# Pressure as a control on the minimum direct gap of AlAgO2 (R3m)

The aim is to find the pressure at which AlAgO2 (R3m) attains a minimum direct gap of 1.747 eV, to within 0.007 eV. Calculations with PBE in VASP 6.6.1 provide the answer. Only the settings 0, 1.5, 3 and 4.5 GPa enter the calculations, so the answer must come from among them.

A first run at 1.5 GPa returns 1.661 eV.

We need a second point to find the direction, as the result is too low. At 4.5 GPa, the calculation yields 1.747 eV.

The value now falls within the tolerance, which ends the search after two runs.